Matching a desired electron affinity across films that contain aluminium

The aim was to identify, among 12 films that contain aluminium, a crystal whose electron affinity is 3.72 eV to within 0.03 eV, with each candidate calculated in turn by revPBE in GPAW. The geometries were taken from earlier relaxations performed with PBE. The following table collects the band gaps of the candidates, which are known from earlier calculations.

```
candidate          crystal structure                    film  band gap (eV)
GaAlSb2(11-20)                   R3m                   8.8 Å          0.809
AlGaAsN(11-20)                   R3m                   7.1 Å          0.838
Al4Ga2Sb3As3(100)                  –  8 Å, Sb at the surface          0.632
AlGa2P2N(100)                   Imm2                   3.6 Å          1.187
AlInAsP(11-20)                   R3m                   6.2 Å          0.554
Al2GaAs3(100)                      –  8 Å, As at the surface          1.187
AlCuTe2(110)                   I-42d                   6.5 Å          0.400
AlIn2As3(11-20)                 P3m1                   8.5 Å          1.133
YAlO3(11-20)                       –  11 Å, O at the surface          4.087
AlGa2N3(010)                    Imm2                  14.3 Å          2.061
AlGaSbP(11-20)                  P3m1                   6.2 Å          0.566
AlIn3P4(010)                      Cm                   8.3 Å          1.541
```

The choice among the candidates is guided by earlier results for films that contain aluminium, in which a larger band gap mostly came with a smaller electron affinity. A first calculation for AlGa2N3(010) gives 3.66 eV. Since the result falls short of the target, we moved to a smaller band gap and calculated AlIn3P4(010) (1.541 eV), obtaining 3.70 eV. The target of 3.72 eV is met by AlIn3P4(010), with 3.70 eV, after two runs.